Screening crystals of space group Imm2 by minimum optical phonon frequency

The task is to find which of 11 crystals of space group Imm2 has a minimum optical phonon frequency of 43 cm⁻¹, to within 2 cm⁻¹. Calculations with PET-OMat-S in UPET give the minimum optical phonon frequency of one candidate at a time. The table below collects the bulk modulus of every candidate, taken from earlier calculations.

```
candidate   bulk modulus (GPa)
NiPdIrSi6                149.0
ZnCd2Te2Se                40.1
Nb3CrN4                  289.2
Hf2SiSnO8                202.3
Ga2InAsP2                 63.7
ZnCdHgTe3                 36.1
AlGaInAs3                 57.5
ZnCd2Hg2S5                54.3
Hg5TeSe2S2                41.6
Al2GaIn2P5                71.1
GdZn2AgPt2               112.8
```

Among crystals of space group Imm2, a higher bulk modulus mostly goes with a higher minimum optical phonon frequency, as earlier results show. The search uses this to pick candidates.

We begin with Hg5TeSe2S2 and obtain 13 cm⁻¹. The value lies below the target, and Al2GaIn2P5, with a higher bulk modulus of 71.1 GPa, comes next. The calculation yields 62 cm⁻¹. From the last two results, a linear estimate places the target at a bulk modulus of about 59.7 GPa. We choose AlGaInAs3, whose bulk modulus of 57.5 GPa is nearest, and obtain 57 cm⁻¹. Since the value is too high, the search moves to ZnCd2Hg2S5, whose bulk modulus is lower at 54.3 GPa. Its result is 24 cm⁻¹. No untried candidate has a bulk modulus between 54.3 GPa and 57.5 GPa, the range in which the results so far and the guiding rule place the wanted crystal. The search therefore ends here, after four runs. It comes closest to the target of 43 cm⁻¹ with AlGaInAs3, at 57 cm⁻¹.